# Tuning the volume per atom of Hf2TiO6 (P-3m1) by pressure

Calculations with CHGNet 0.3.0 in the chgnet package are used to find a suitable pressure for Hf2TiO6 (P-3m1). The target is a volume per atom of 10.23 Å³. The tolerance is 0.04 Å³. Only the settings 0, 5, 10, 15 and 20 GPa are available for runs.

The first run is at 0 GPa. It gives 10.44 Å³. The value so far is too high. Since pressure lowers the volume per atom, the next setting is taken from the side this points to. That setting is 5 GPa. It gives 10.22 Å³. This value lies within the tolerance. The search is complete after two runs.